For AlN (wurtzite), which share of Al replaced by Ga gives a Poisson's ratio of 0.2525 within 0.0004? Calculations with PBEsol in the unnamed code answer this. Results can be obtained only for 0, 33.3, 66.7, 83.3 and 100 %.

At 83.3 %, the first calculation gives 0.2606. Too high, and one point cannot show the trend. Second run at 66.7 %: 0.2593. The step was too small. Going further, to 0 %, gives 0.2523. The result is close enough to 0.2525. The search ends here, after three runs.